## Selection by ionisation energy among sheets that contain tungsten

r2SCAN+rVV10 calculations in VASP, one candidate at a time, seek an ionisation energy of 4.878 eV (within 0.020 eV) among 8 sheets that contain tungsten.

Values of band gap for the candidates, taken from earlier calculations:

| candidate | form | band gap (eV) |
|---|---|---|
| WMoSe4 | single layer | 1.594 |
| WS2 | turned 180°, S over W | 1.562 |
| WMoTe3Se | 2 layers | 1.181 |
| Ag2WSe4 | 2 layers | 1.222 |
| WTe2 | turned 180°, Te over a hollow | 1.154 |
| W2Te3S | single layer | 1.216 |
| WMoTe4 | 3 layers | 1.145 |
| WSe2 | 2 layers | 1.552 |

For sheets that contain tungsten, earlier results link a larger band gap mostly to a higher ionisation energy. The search uses this to choose candidates.

The search starts with WSe2, whose ionisation energy comes out as 5.268 eV. To bring the value down, Ag2WSe4 with a smaller band gap (1.222 eV) is calculated next: 5.359 eV. The result for Ag2WSe4 goes the wrong way, showing that band gap is not all that counts. The search continues. To bring the value down, WTe2 with a smaller band gap (1.154 eV) is calculated next: 4.890 eV. The result is within the tolerance, and this crystal is the one sought.